Runs with PBEsol in GPAW are used to find the thickness of a film with (101) faces at which NaGaTe2 (I4/mcm) reaches an electron affinity of 4.120 eV. A deviation of up to 0.020 eV is accepted. The settings available for runs are 7.8, 10.4, 13 and 15.5 Å, and no others.

The first run, at 15.5 Å, gives 4.218 eV. The first run at an extreme setting gave a value that was too high. This leaves settings on one side only. We therefore try 10.4 Å. The result is 4.021 eV.

The target is bracketed by the runs at 10.4 Å and 15.5 Å. We run at 13 Å in between and get 4.125 eV. This falls within the tolerance of the target value, 4.120 eV. The search ends after three runs.